This problem asks for the pressure that brings the lattice parameter c of AuSn (NiAs type) to 5.487 Å, within 0.003 Å. Each run is a PBEsol calculation in Quantum ESPRESSO. Runs are possible at 0, 1, 2 and 4 GPa, and at no intermediate or other setting.

The search begins at 0 GPa, where the result is 5.537 Å.

With the value too high, the choice of the next setting follows from physics: pressure usually shortens the lattice parameters. The run at 2 GPa gives 5.510 Å.

A linear estimate from the last two results places the target at about 3.7 GPa. The closest setting available, 4 GPa, gives 5.486 Å.

The target is thus met within the tolerance, and the search concludes after three runs.